### Which of the crystals that contain thallium has the wanted mean nearest-neighbour distance?

In this part we want to find which of 13 crystals that contain thallium has a mean nearest-neighbour distance of 2.69 Å, within 0.03 Å. The mean nearest-neighbour distance is calculated for one candidate at a time with LDA in CP2K.

The table below lists the mean atomic mass of each candidate, which we already know.

```
candidate    structure  mean atomic mass (u)
CsRbScTlCl6      F-43m                 68.04
TlI          rock salt                165.64
Sc6TlSnB2        Fm-3m                 61.44
Cr3TlTe3        P6_3/m                106.17
YTl          CsCl type                146.64
In5TlBi6         P-4m2                169.36
YTlS2             R-3m                 89.35
Cs2ScTlCl6       Fm-3m                 72.79
InTlS3             R3m                 83.08
InTlTe3            R3m                140.40
InTlSe3            R3m                111.22
GaTlSeS           P3m1                 96.28
TlAgSe2          I-42d                117.55
```

Our choice was guided by earlier results for crystals that contain thallium, where those with a higher mean atomic mass mostly also have a larger mean nearest-neighbour distance.

1. The first candidate is YTlS2, and its mean nearest-neighbour distance comes out as 2.81 Å.
2. This is too high, so next we tried a crystal with a lower mean atomic mass: Cs2ScTlCl6, whose mean atomic mass is 72.79 u. It gives 2.76 Å.
3. This is higher than we want, so we went to Sc6TlSnB2, whose mean atomic mass of 61.44 u is lower. We get 2.47 Å.
4. From a straight line through the last two results, the target lies at a mean atomic mass of about 70.05 u. The nearest candidate left is CsRbScTlCl6, with 68.04 u, giving 2.75 Å.

We made four runs in total and did not find the crystal we were after. From what we have seen so far, and following the rule that guided the search, its mean atomic mass should be somewhere between 61.44 u and 68.04 u. Unfortunately, no candidate we have not tried yet lies between those two values. The best we managed was 2.75 Å, for CsRbScTlCl6.